Setting the mean nearest-neighbour distance of WSe2 (P6_3/mmc) through the choice of biaxial strain in the (0001) plane

Calculations with PBE+D3(BJ) in GPAW determine at which biaxial strain in the (0001) plane the mean nearest-neighbour distance of WSe2 (P6_3/mmc) reaches 2.528 Å within 0.001 Å. Runs exist for -3, -2, -1 and 0 % and for no other setting.

The calculation at 0 % comes first and gives 2.534 Å.

−1 % is chosen next because the value is too high and stretching a crystal usually moves its atoms apart. It gives 2.528 Å. The target of 2.528 Å is thus met within tolerance, after two runs.